The task is to find the biaxial strain in the (010) plane at which the band gap of Al2GaP3 (Cc) reaches 2.215 eV, within 0.010 eV. HSE06@PBE calculations in GPAW 26.7.0 provide the answer. A prior PBE relaxation fixes the structures used here. We can run calculations only at 0, +1.2, +2.4 and +3.6 %.

The first run, at 0 %, gives 2.360 eV. The search opens at the extreme end of the range, and the result there is too high. That leaves settings on one side only. We run +2.4 % next and obtain 2.211 eV. This meets the target: +2.4 % gives 2.211 eV, after two runs.